r2SCAN calculations in the unnamed code are used to find the biaxial strain in the (001) plane at which the mean nearest-neighbour distance of ZrVC2 (P4/mmm) equals 2.210 Å to within 0.002 Å. Runs are available at -1.5, 0, +1.5 and +3 % and at no other settings.

The search opens with a run at +3 %, which gives 2.178 Å.
With the starting setting at the edge of what is available and its result below the target, the search can only proceed in one direction. It moves to 0 %, where the calculation returns 2.205 Å.
Since the last step helped but did not go far enough, we move on in the same direction to −1.5 %. The result is 2.210 Å.
This is within the tolerance, so the search is complete.